## Setting the volume per atom of TiNbRu2 (P4/mmm) through the choice of biaxial strain in the (001) plane

We seek the biaxial strain in the (001) plane at which the volume per atom of TiNbRu2 (P4/mmm) reaches 14.73 Å³ within 0.02 Å³, using calculations with PBEsol in GPAW 26.7.0. The accessible settings are limited to -1, 0, +1 and +2 %.

A first run at 0 % gives 14.82 Å³. The current value is too high, and stretching a crystal usually gives it more volume. Accordingly, -1 % is tried next and yields 14.74 Å³. The result matches the target of 14.73 Å³ within tolerance, and no further runs are needed.